The goal is a crystal with an elastic constant C11 of 118.0 GPa, within 9.0 GPa, from among 14 crystals that contain lanthanum. Each candidate is computed separately using r2SCAN in the unnamed plane-wave code. For each candidate, the formation energy is already available from previous calculations.

```
candidate         structure  formation energy (eV/atom)
LaAlO3     cubic perovskite                     -3.6172
La4Se3S               Pm-3m                     -2.2951
KLaSn2O6              Fm-3m                     -2.2844
LaAg3B2              P6/mmm                      0.4273
La4Y2O9                  R3                     -3.7102
La3TeS2              I4/mmm                     -2.1572
LaMgBN               P4/nmm                     -0.7719
LaS               rock salt                     -2.4593
LaGaRu               P4/nmm                     -0.6065
ThLaAg4              P6/mmm                     -0.2078
La2AsClF2              P4mm                     -3.1453
La3ScGe3              P-6m2                     -0.8451
La3ScN                Pm-3m                     -0.5718
LaZn              CsCl type                     -0.3260
```

For crystals that contain lanthanum, earlier results indicate that the elastic constant C11 is mostly lower where the formation energy is higher. This serves as a guide. The search starts with La3ScGe3, which gives 104.1 GPa. The result falls short of the target. The next candidate should have a lower formation energy, and La3TeS2, at -2.1572 eV/atom, is chosen. It yields 115.0 GPa. The search is complete. This crystal is the one that was looked for.